## Which crystal fits? A target volume per atom among crystals of three elements

We search 13 crystals of three elements for a volume per atom of 17.258 Å³, within 0.400 Å³. Each candidate needs its own calculation. These use LDA in VASP.

The table below lists the candidates with their known mean atomic mass.

\begin{tabular}{lrr}
\hline
candidate & structure & mean atomic mass (u) \\
\hline
AlCu5Hg2 & I4/mmm & 93 \\
VWN2 & P3m1 & 66 \\
GaIn3O6 & R3 & 51 \\
MgZn3O4 & Cm & 36 \\
Al3Sb2P & I-4m2 & 59 \\
GeSn2C & R3m & 81 \\
ScTiO3 & R3c & 28 \\
MoSeS & P-3m1 & 69 \\
MnPdSi & P-62m & 63 \\
In5AsN4 & R3m & 71 \\
Zn2SiO4 & I-42m & 32 \\
Al3AsN4 & P-43m & 26 \\
AlGa2N3 & Immm & 35 \\
\hline
\end{tabular}

Earlier results for crystals of three elements show a trend. Those with a higher mean atomic mass mostly have a larger volume per atom. We use this to choose the next candidate.

We begin with MnPdSi, which gives 13.171 Å³. We are below the target. Next is GeSn2C, with a higher mean atomic mass of 81 u. Its result is 21.305 Å³. A linear estimate from the last two results points to a mean atomic mass near 72 u. The closest remaining candidate is In5AsN4 (71 u). The result is 17.100 Å³. This is the crystal we were looking for. The search stops here.